The aim is to find, among 13 crystals that contain germanium, one with a band gap of 2.5 eV (tolerance 0.2 eV). Each candidate is calculated in turn with PBE in VASP. The mean atomic mass is already known for all candidates:

\begin{tabular}{lr}
\hline
candidate & mean atomic mass (u) \\
\hline
HfZn4Si2GeN8 (P1) & 42.6 \\
Si5GeP8 (Cc) & 32.9 \\
GeO2 (P4\_32\_12) & 34.9 \\
Si3Ge2C5 (P3m1) & 29.0 \\
Li2ZnGe (Cmcm) & 38.0 \\
Ge3As4 (P6\_3/m) & 73.9 \\
Ge5As3 (P4/mmm) & 73.5 \\
Sr2ZrGeO6 (C2/m) & 43.5 \\
Ti3PdSi2Ge2 (Pm) & 56.4 \\
ZrHf2GeO8 (Amm2) & 54.1 \\
Ga3Ge2 (R-3m) & 70.9 \\
BaGeF6 (R-3m) & 40.5 \\
ZrTiGe2 (P-6m2) & 71.1 \\
\hline
\end{tabular}

For crystals that contain germanium, earlier results mostly pair a higher mean atomic mass with a smaller band gap, and this guides the search.

Starting with Sr2ZrGeO6, the band gap comes out as 3.9 eV. Since the value is too high, we pick Ti3PdSi2Ge2 with its higher mean atomic mass (56.4 u) and obtain 0.0 eV. Below the target, hence ZrHf2GeO8 next, whose mean atomic mass of 54.1 u is lower. Result: 2.5 eV. That matches 2.5 eV within tolerance, and this crystal is the one looked for, found after three runs.